Tuning the in-plane stress of CaPd5 (P6/mmm) by biaxial strain in the (0001) plane

At which biaxial strain in the (0001) plane does the in-plane stress of CaPd5 (P6/mmm) reach 2.311 GPa, within 0.300 GPa? This is determined by calculations with SevenNet-0 in SevenNet 0.13.0. No settings other than -1.6, -0.8, +0.8 and +1.6 % can be run.

The search begins at +0.8 %, which gives 1.221 GPa.

Result so far: too low. It is known that more stretching needs more tensile stress. Accordingly, +1.6 % was run next and gave 2.349 GPa. This meets the target of 2.311 GPa within the tolerance. No further runs were made.